I wanted to find the strain along [010] under uniaxial stress at which BiSBr (Pnma) had a minimum direct gap of 1.801 eV, to within 0.006 eV, and ran LDA calculations in GPAW to find it. The crystal structures had been relaxed with r2SCAN+D3(BJ) before these calculations. Runs were possible at 0, +1.2, +2.4 and +3.6 % and at no other settings.

The first run, at 0 %, gave 1.818 eV. The result from the first run, made at an end setting, was too high. Because no setting existed past that end, the search could only continue in one direction, and +2.4 % gave 1.758 eV. A linear estimate from the previous two points gave about +0.7 %. I ran the nearest available setting, +1.2 %, which gave 1.789 eV. No setting hit the target. The results for 0 % and +1.2 %, which are neighbours among the available settings, bracketed 1.801 eV, but neither was within the tolerance. The closest was +1.2 % at 1.789 eV, and a straight line between the two results reaches the target at about +0.7 %.